To find the biaxial strain in its plane at which Bi2Sb4Te6Se3 (single layer) has a band gap of 0.67 eV (within 0.02 eV), I did a series of r2SCAN runs with VASP. The structures had already been relaxed with PBE before any of these calculations. The set-up only allows runs at 0, +1, +2 and +4 %, so I can't check any intermediate values.

The first run, at 0 %, gave 0.90 eV. The first run used a setting at one end of the range, and its result was too high. That leaves only the settings on one side, so I tried +2 % next, which gave 0.68 eV. That falls within the tolerance, so no further runs were needed.